Tuning the volume per atom of SnSiO4 (P2_1/c) by biaxial strain in the (001) plane

The question is at which biaxial strain in the (001) plane the volume per atom of SnSiO4 (P2_1/c) reaches 9.84 Å³, within 0.03 Å³. Calculations with PBEsol in VASP answer it. Runs are available only at -2.4, -1.2, 0, +1.2 and +2.4 %.

The search starts at -1.2 %. The result is 9.69 Å³. The last result was too low. The next setting was chosen on the side indicated by a known effect. That effect is that stretching a crystal usually gives it more volume. With +1.2 %, the value is 10.01 Å³. A linear estimate from the last two runs puts the target near -0.1 %. The closest setting is 0 %, which gives 9.85 Å³. No further runs are needed. The tolerance is met.